Number of layers needed for a given minimum direct gap in HfSe2 (CdI2 type)

For HfSe2 (CdI2 type), the aim is to locate the number of layers at which the minimum direct gap equals 2.42 eV within 0.01 eV. The runs below were done with HSE06@PBE in GPAW 26.7.0. Structural relaxation was done separately, with PBE+D3(BJ), prior to the calculations reported here. Calculations for this entry are available only at 1, 2, 3 and 4 layers.

The opening run is made at 4 layers and comes out at 2.33 eV.
The opening run sat at the end of the available range and fell short of the target. Only one direction is left to try, so 3 layers follows, with a result of 2.34 eV.
Since the target has not yet been reached, the search continues in the same direction to 2 layers, where the result is 2.37 eV.
That moved toward the target without reaching it. Going further, to 1 layer, gives 2.42 eV.
This result lies within the tolerance, and the search ends.